The question is which of 17 crystals that contain arsenic reaches a minimum direct gap of 2.9 eV, within 0.1 eV. Each candidate is calculated in turn, with HSE06 in the unnamed plane-wave code. The structures used here come from a relaxation with r2SCAN. That step came first. The candidates, with their known mean atomic mass:

```json
[
  {"candidate": "B3SbAsP (P3m1)", "mean atomic mass (u)": 43.35},
  {"candidate": "GaIn6As7 (R3m)", "mean atomic mass (u)": 91.65},
  {"candidate": "Al3Ga2As5 (R3m)", "mean atomic mass (u)": 59.50},
  {"candidate": "B7Sb2As2P3 (R3m)", "mean atomic mass (u)": 40.14},
  {"candidate": "CuPbAsO4 (P-1)", "mean atomic mass (u)": 58.52},
  {"candidate": "Ga2In3As3P2 (R3m)", "mean atomic mass (u)": 77.06},
  {"candidate": "FeAsSe (P2_1/c)", "mean atomic mass (u)": 69.91},
  {"candidate": "CuSiAsS (R3m)", "mean atomic mass (u)": 49.65},
  {"candidate": "CdSnAsP (I2_12_12_1)", "mean atomic mass (u)": 84.25},
  {"candidate": "In3SbAsP (Imm2)", "mean atomic mass (u)": 95.35},
  {"candidate": "Ga7As5P2 (R3m)", "mean atomic mass (u)": 66.04},
  {"candidate": "Al7As6P (R3m)", "mean atomic mass (u)": 47.81},
  {"candidate": "SrBiAsO6 (P312)", "mean atomic mass (u)": 51.95},
  {"candidate": "Al3In2As2P3 (R3m)", "mean atomic mass (u)": 55.34},
  {"candidate": "Al7As5P2 (R3m)", "mean atomic mass (u)": 44.67},
  {"candidate": "Al6As5P (Cm)", "mean atomic mass (u)": 47.29},
  {"candidate": "AlIn2Sb2As (P3m1)", "mean atomic mass (u)": 95.84}
]
```

Earlier results for crystals that contain arsenic show a trend. Those with a higher mean atomic mass mostly have a smaller minimum direct gap. This guides the choice of candidates. Start with CdSnAsP. The run gives 0.7 eV. Too low. So the next candidate has a lower mean atomic mass. This is Al7As5P2, at 44.67 u. Result: 3.0 eV. It matches 2.9 eV within the tolerance. The search ends with this crystal.